At which pressure does the lattice parameter a of NaBr (rock salt) come to 5.695 Å, within 0.020 Å? I answered this with PBE+D4 calculations in CP2K 2026.2. The settings are limited to 0, 2, 4 and 6 GPa, so any run has to use one of them.

I began with a run at 0 GPa and got 5.956 Å.

At this point the result was too high. It is known that pressure usually shortens the lattice parameters, and that told me which side to search on. The next setting was 2 GPa, with a result of 5.804 Å.

A linear estimate from the last two runs points to about 3.4 GPa. I used 4 GPa, the closest available setting, and it gave 5.694 Å.

Since this lies within the tolerance, no further runs were needed. The search took three runs in total.